Candidates: 14 crystals of three elements. Wanted: a maximum zone-centre phonon frequency without LO shift of 779.39 cm⁻¹, tolerance 20.00 cm⁻¹. The maximum zone-centre phonon frequency without LO shift is computed candidate by candidate with PW91 in SIESTA 5.4.2.

Known mean nearest-neighbour distances from earlier calculations, listed by candidate:

```
candidate,structure,mean nearest-neighbour distance (Å)
Al2NiRu,P4/mmm,2.560
MgSc2Al,Heusler,3.007
CuSbF4,Cmmm,2.142
BaSnO3,cubic perovskite,2.279
SrSnS2,Pmm2,2.896
KLiTe2,P6_3/mmc,3.086
TaSbO5,I4mm,1.911
YSc2N3,I4/mmm,2.231
Al3P2N,I-4m2,2.191
BaTiO3,cubic perovskite,2.176
NaTiO3,P4mm,1.977
YGaN2,R-3m,2.285
AlInO3,P6_3/mmc,1.964
Sc2PCl3,P4/mmm,2.541
```

Earlier results for crystals of three elements show a trend. Those with a larger mean nearest-neighbour distance mostly have a lower maximum zone-centre phonon frequency without LO shift. This guides the choice of the next candidate.

The search starts with KLiTe2, which gives 184.95 cm⁻¹. That is too low. Next comes a crystal with a smaller mean nearest-neighbour distance: CuSbF4, at 2.142 Å. It gives 406.49 cm⁻¹. The value is too low, so the search moves to a smaller mean nearest-neighbour distance. TaSbO5 has 1.911 Å, and its result is 958.39 cm⁻¹. By a straight line through the last two points, the target lies at a mean nearest-neighbour distance of about 1.986 Å. The next pick is NaTiO3 (1.977 Å), which gives 768.09 cm⁻¹. The target was 779.39 cm⁻¹. This crystal meets it. No further candidates are needed.